Which of 9 crystals of space group R3m has an effective electron mass of 0.21 mₑ, within 0.02 mₑ, is determined by calculating the effective electron mass for one candidate at a time with PBEsol in the unnamed code. Earlier calculations give the band gap of every candidate, as listed in the following table.

| candidate | band gap (eV) |
|---|---|
| CsKNb2O6 | 2.619 |
| Zn2SeS | 1.423 |
| Ba2ClF3 | 5.945 |
| Al3GaInP5 | 1.037 |
| Al3GaInAs5 | 0.470 |
| Y2GaInN4 | 1.016 |
| Mg2Zn3SeS4 | 1.665 |
| Zn5Te2Se3 | 0.498 |
| Zn4CdSe2S3 | 1.258 |

Earlier results for crystals of space group R3m show that those with a larger band gap mostly have a larger effective electron mass. For crystals of space group R3m, this is used to guide the choice.

The first candidate is Al3GaInP5, with a calculated effective electron mass of 0.35 mₑ.

A smaller band gap is sought because the last value is too high. The candidate Zn5Te2Se3 (0.498 eV) is taken and gives 0.08 mₑ.

A straight-line estimate through the last two results gives a band gap of about 0.758 eV. The nearest remaining candidate, Y2GaInN4 at 1.016 eV, yields 0.32 mₑ.

In total, three runs were made. According to the results and the rule of the search, the band gap of the wanted crystal should lie between 0.498 eV and 1.016 eV. Since no untried candidate has a value in that range, the search is stopped. The nearest result was that of Y2GaInN4, 0.32 mₑ.